**Locating the pressure that yields a desired density for KNa2CuO2 (I4mm)**

This section locates the pressure at which the calculated density of KNa2CuO2 (I4mm) equals 3.536 g/cm³, within 0.040 g/cm³. All runs use PBEsol in VASP. Calculations are available only at 0, 4, 8 and 12 GPa.

The first run, at 0 GPa, gives 2.969 g/cm³. 8 GPa is chosen next because the value is too low and pressure raises the density. This run gives 3.516 g/cm³. The result is close enough to the target of 3.536 g/cm³, so no further runs are needed.